For PtMo3 (Pm-3n), the aim is a density of 13.468 g/cm³, within 0.040 g/cm³. The question is what pressure gets there, and HSE06 calculations in VASP answer it. The search is confined to 0, 5, 10 and 20 GPa, as these are the only settings at which runs can be made.

The search opens at 20 GPa, with a result of 13.942 g/cm³. It is well established that pressure raises the density. Given that the current value is too high, 10 GPa is the natural next choice, and it yields 13.558 g/cm³. Heading the right way but not yet there, the next calculation goes on to 5 GPa. It returns 13.354 g/cm³. The two neighbouring settings 5 GPa and 10 GPa straddle the target of 13.468 g/cm³, but neither result is close enough to count. The smaller miss belongs to 10 GPa, with 13.558 g/cm³. Joining the two results with a straight line puts the target at about 7.8 GPa.